# A search of crystals of two elements for a given density

Which of 12 crystals of two elements has a density of 7.3 g/cm³, within 0.1 g/cm³? The density is calculated with BLYP+D4 in VASP, one candidate at a time. The following table gives the mean atomic mass, known in advance, for all candidates:

```
candidate           mean atomic mass (u)
ZnSe (zinc blende)                    72
FePt (P4/mmm)                        125
TiO2 (I4_1/amd)                       27
TlBr (CsCl type)                     142
AlHg (zinc blende)                   114
PbSe (rock salt)                     143
MoSi2 (P6_222)                        51
GaAs (wurtzite)                       72
MoS2 (P-3m1)                          53
MgTe (wurtzite)                       76
PbS (WC type)                        120
TiC (rock salt)                       30
```

Earlier results for crystals of two elements show that a higher mean atomic mass mostly goes with a higher density. This guides the choice among these candidates.

First comes FePt. The calculated density is 14.9 g/cm³. This is too high. The next candidate should have a lower mean atomic mass. TiO2, at 27 u, gives 3.8 g/cm³. By a linear estimate, the target corresponds to a mean atomic mass of about 58 u. Among those left, MoS2 (53 u) is closest. The calculation gives 5.1 g/cm³. The value falls short. A higher mean atomic mass should help, so MgTe (76 u) is next. It gives 3.8 g/cm³. MgTe does not follow the rule of thumb. Its result lies further from the target. The mean atomic mass is clearly not the only factor, and the search goes on. Since the result is too low, the next choice is PbS, with a higher mean atomic mass of 120 u. The calculation gives 7.3 g/cm³. This is within the tolerance. The search is complete.